**Setting the density of MoSeS (P6_3mc) by adjusting the biaxial strain in the (0001) plane**

I search for the biaxial strain in the (0001) plane at which the density of MoSeS (P6_3mc) comes to 6.15 g/cm³, accepting a deviation of 0.01 g/cm³. Each run is a PBE+D3(BJ) calculation in GPAW. Only the following settings can be computed: 0, +0.8, +1.6 and +2.4 %.

I start at 0 %, which gives 6.23 g/cm³. So far the value is too high. From physics, stretching a crystal usually lowers its density. I therefore continue with +1.6 %, and the result is 6.07 g/cm³.

A straight line through the last two runs reaches the target at about +0.80 %. The nearest available setting is +0.8 %, which gives 6.15 g/cm³. With this I have met the target of 6.15 g/cm³ after three runs.